We want to know at which pressure the lattice parameter c of MnNi (P4/mmm) comes to 3.5571 Å, allowing a deviation of 0.0030 Å. Calculations with MEAM in LAMMPS 22 Jul 2025 give the answer. The runs can only be made at the following settings: 0, 3, 6, 9 and 12 GPa.

At 0 GPa, the first run gives a value of 3.5949 Å.

To correct a value that is too high, we use the fact that pressure usually shortens the lattice parameters. This leads to 6 GPa, and the run gives 3.5582 Å. This meets the tolerance, and the search finishes.